The target here is a mean nearest-neighbour distance of 2.60 Å for GeSnSe2 (single layer), accepted within 0.01 Å. Runs at different values of the share of Se replaced by S are calculated with rev-vdW-DF2 in VASP 6.6.1 until one meets it. Calculations are possible at 0, 25, 50, 75 and 100 %. Settings in between these values are not covered.

The starting point is 100 %, and the result there is 2.50 Å. Because the first run was made at an extreme setting and came out too low, every remaining choice lies on one side of it. The workflow therefore moves to 50 %, and this run returns 2.56 Å. From the last two runs, a linear estimate puts the target at about 17 %. The run is made at 25 %, the nearest available setting, and gives 2.59 Å. The search is complete after three runs, because this value is within the tolerance.